This entry searches 10 crystals with the zinc-blende structure for one whose lattice parameter a is 6.115 Å to within 0.050 Å. Candidates are calculated one after another with MACE-MPA-0, using MACE.

The mean atomic mass of every candidate is already known and is listed below.

| candidate | mean atomic mass (u) |
|---|---|
| CdTe | 120.00 |
| GaSb | 95.74 |
| NiSe | 68.83 |
| HfC | 95.25 |
| TlAs | 139.65 |
| BSb | 66.28 |
| CuI | 95.22 |
| AlSb | 74.37 |
| MgS | 28.18 |
| InSb | 118.29 |

Earlier results for crystals with the zinc-blende structure show that those with a higher mean atomic mass mostly have a larger lattice parameter a, and this guides the choice of candidates. The search opens with InSb, for which the result is 6.611 Å. The value is too high, which points to a lower mean atomic mass. The next choice, CuI at 95.22 u, yields 6.085 Å. With this the result falls inside the tolerance, which identifies the crystal that was looked for.